Finding the pressure at which YNbO4 (Cmmm) reaches a given effective hole mass

At which pressure does the effective hole mass of YNbO4 (Cmmm) come to 2.168 mₑ, to within 0.009 mₑ? We answer this question with PBE calculations in CP2K 2026.2. The structures on which these results rest had been relaxed with r2SCAN beforehand. The search is restricted to the settings at which runs can be performed, namely 0, 3, 6 and 12 GPa.

A first calculation at 0 GPa gives a value of 2.264 mₑ. The first run was made at the extreme setting, and the value obtained is too high. Only settings on one side remain, so 6 GPa is taken next. It gives 2.164 mₑ. This agrees with the target within the tolerance, and the search concludes.